The Debye temperature of crystals of space group Immm: looking for a match

We search 11 crystals of space group Immm for a Debye temperature of 235.7 K, allowing 10.0 K either way. One candidate at a time, the Debye temperature is calculated with PBEsol in the unnamed plane-wave code.

Here is the mean atomic mass of each candidate, known before the search begins.

```
candidate  mean atomic mass (u)
Mg2SnTe3                     92
HfTi2C3                      52
Lu2Se3                      117
VAu2                        148
MgZn3F8                      31
Mg2SnSe3                     67
Mg2SnS3                      44
HfVSn2O8                     50
VPd2                         88
NbWSi2                       83
W3SnO8                       67
```

For crystals of space group Immm, earlier results point to an opposite trend: a higher mean atomic mass mostly means a lower Debye temperature. That trend guides our choice. Starting with VPd2, we find a Debye temperature of 410.8 K. The value lies above the target, so we turn to Lu2Se3, whose mean atomic mass of 117 u is higher. It comes out at 223.0 K. We are too low, which points to a crystal with a lower mean atomic mass. With 92 u, Mg2SnTe3 fits, and it gives 242.8 K. That makes this crystal the one we wanted, and the search is done.